**A search among films with (10-10) faces that contain tin for a chosen work function**

Among 11 films with (10-10) faces that contain tin, I wanted to find one with a work function of 3.98 eV, allowing 0.07 eV. Rather than calculating all of them, I computed the work function with PBE in SIESTA for one candidate after another. The table below gives the mean nearest-neighbour distance for each candidate, as obtained in earlier calculations.

| candidate | crystal structure | film | mean nearest-neighbour distance (Å) |
|---|---|---|---|
| CuAuSnBi(10-10) | – | 7 Å, Bi at the surface | 2.67 |
| GaCuAuSn(10-10) | – | 7 Å, Ga at the surface | 2.60 |
| AlCu3Sn2(10-10) | – | 11 Å, Al at the surface | 2.54 |
| Ge3Sn3F2(10-10) | – | 11 Å, H-capped, F at the surface | 2.25 |
| NiAuSn2(10-10) | P-3m1 | 10.8 Å | 2.64 |
| CuSn(10-10) | – | 11 Å, Sn at the surface | 2.57 |
| Pt3SnPb2(10-10) | – | 11 Å, Sn at the surface | 2.80 |
| CuAuSn2(10-10) | – | 7 Å, Sn at the surface | 2.67 |
| LiAuSn(10-10) | P6_3/mmc | 4.1 Å | 2.83 |
| Ge3Sn3Br2(10-10) | – | 11 Å, H-capped, Br at the surface | 2.54 |
| Ge3Sn3Cl2(10-10) | – | 11 Å, H-capped, Cl at the surface | 2.46 |

In earlier results for films with (10-10) faces that contain tin, the mean nearest-neighbour distance and the work function have mostly moved in opposite directions, a larger mean nearest-neighbour distance going with a smaller work function. I follow this trend in picking the next candidate.

I began with Ge3Sn3Cl2(10-10), for which the work function comes out as 5.77 eV. This is too high, so I turned to a crystal with a larger mean nearest-neighbour distance: LiAuSn(10-10), whose mean nearest-neighbour distance is 2.83 Å. It gives 3.95 eV. This crystal is the one sought, and two runs were enough to find it.